Search among 13 crystals of space group Cm that contain sulfur for a band gap of 0.934 eV, tolerance 0.070 eV. Each candidate run separately with LAK in VASP. Before these runs, all structures were relaxed with r2SCAN. Mean atomic mass for all candidates, known beforehand:

| candidate | mean atomic mass (u) |
|---|---|
| Hg5PbSe3S3 | 128.60 |
| MgCd4HgSeS5 | 76.15 |
| Cd4TeSeS2 | 90.04 |
| Cd5PbSe3S3 | 91.86 |
| PbSb2S3O3 | 66.10 |
| Hf2Sn2TeS7 | 78.87 |
| ScAl2InS6 | 40.61 |
| BiSbTe2S | 123.60 |
| Cd6Te4SeS | 107.99 |
| Zn5PbSe3S3 | 72.27 |
| Sn2Pb3Se4S | 120.70 |
| MgCd4HgSe4S2 | 87.88 |
| Bi2Sb2Te4SeS | 128.29 |

Earlier results on crystals of space group Cm that contain sulfur: as the mean atomic mass rises, the band gap mostly falls. A higher mean atomic mass usually means a smaller band gap. This guides which candidate to try.

1. First candidate: BiSbTe2S. Band gap: 0.861 eV.
2. Under target, so lower mean atomic mass next. Candidate Sn2Pb3Se4S, mean atomic mass 120.70 u. Result: 0.635 eV.
3. Sn2Pb3Se4S breaks the trend. Cannot rely on mean atomic mass alone. Search goes on. Under target, so lower mean atomic mass next. Candidate Cd6Te4SeS, mean atomic mass 107.99 u. Result: 0.959 eV.

The crystal we looked for is found. The search ends.